## Screening crystals that contain lutetium for band gap

This section identifies which of 14 crystals that contain lutetium has a band gap of 1.067 eV, within 0.100 eV. The band gap is calculated for one candidate at a time with WC in FLEUR MaX-R8.1. All structures had been relaxed with PBE prior to the calculations reported here.

The mean atomic mass of each candidate is already known and is listed below.

```
candidate    structure  mean atomic mass (u)
RbLuSe2           R-3m                104.59
LuS        zinc blende                103.52
Lu2In3Sn3         Pmm2                131.32
La2LuYO6          P3m1                 63.77
LuGa2InO6           Cm                 52.52
LuNbO4           P-4m2                 55.31
LuAg2           I4/mmm                130.24
LuYBiP             R3m                125.96
LuAu         CsCl type                185.97
LuBiO3            P3m1                 86.39
Lu2AlGaO6           R3                 54.26
LuScAl2O6         Pmma                 36.99
Sr2LuIn        Heusler                116.26
LuPb2           I4/mmm                196.46
```

For crystals that contain lutetium, previous results show a smaller band gap in most cases where the mean atomic mass is higher. This relation directs the search.

For the first candidate, LuScAl2O6, the calculation gives 3.693 eV. This is too high, so a crystal with a higher mean atomic mass is taken next: LuAg2, whose mean atomic mass is 130.24 u. It gives 0.000 eV. A straight line through the last two results places the target at a mean atomic mass of about 103.30 u. Of the remaining candidates, LuS comes closest (103.52 u) and gives 0.000 eV. A result below the target calls for a crystal with a lower mean atomic mass. The next candidate, La2LuYO6 (63.77 u), gives 3.301 eV. The last two results, taken on a straight line, point to a mean atomic mass of about 90.67 u. The closest remaining crystal, LuBiO3 with 86.39 u, gives 1.827 eV. The search ended without a match. The results so far and the rule that guided the search place the wanted crystal at a mean atomic mass between 86.39 u and 103.52 u, but none of the untried candidates lies in that range. The closest result was that of LuBiO3, at 1.827 eV.